Runs with MACE-MPA-0 in MACE 0.3.16 are used to find the strain along [1-100] under uniaxial stress at which CrMo3N4 (P-3m1) has a mean nearest-neighbour distance of 2.1304 Å, to within 0.0004 Å. Calculations are available only at the following settings: -1.6, -0.8, 0, +0.8 and +1.6 %.

A first calculation at −1.6 % gives 2.1247 Å. It is known that stretching a crystal usually moves its atoms apart. With the current value too low, the next run therefore uses −0.8 % and returns 2.1275 Å. Drawing a straight line through the last two results gives about +0.03 % for the target. The run is made at 0 %, the nearest available setting, and yields 2.1303 Å. That is close enough to 2.1304 Å, and no further runs are made. In total three runs were needed.